A search was made for the pressure at which the maximum zone-centre phonon frequency without LO shift of AgPN2 (I-42d) equals 1119 cm⁻¹ to within 3 cm⁻¹, using PBEsol as implemented in VASP 6.6.1. Only the settings 0, 4, 8, 12 and 16 GPa can be examined, as the runs are restricted to these values.

The first calculation, at 0 GPa, gives 1056 cm⁻¹. With the first run placed at one end of the range of settings and its result too low, the remaining candidates all lay on one side, and the following run, at 4 GPa, gave 1076 cm⁻¹. Drawing a straight line through the last two points suggests a setting of about 12.6 GPa. The calculation at 12 GPa, the nearest possible value, gives 1112 cm⁻¹. Since the change was in the right direction but too small, a run at 16 GPa follows, which gives 1128 cm⁻¹. Between 12 GPa and 16 GPa, two adjacent settings among those available, the result passes through the target of 1119 cm⁻¹ without either one falling within the tolerance. Of these, 12 GPa is closer, at 1112 cm⁻¹, and linear interpolation suggests the target would be met at about 13.8 GPa.